Target for this series: a density of 19.26 g/cm³ for Pd (fcc), within 0.50 g/cm³, by adjusting the share of Pd replaced by Pt. Calculations are done with PET-OMAD-S in UPET. The accessible settings are limited to 0, 25, 50, 75 and 100 %, and the answer is therefore confined to these values.

At 50 %, the result was 17.02 g/cm³.

As the value is too low and the direction is not yet known, a second point was calculated at 0 %. The result was 12.16 g/cm³.

A straight line through the last two runs reaches the target at about 73 %. The nearest available setting, 75 %, gave 19.36 g/cm³.

The result agrees with the target of 19.26 g/cm³ within the tolerance, so no further runs are needed. The search took three runs.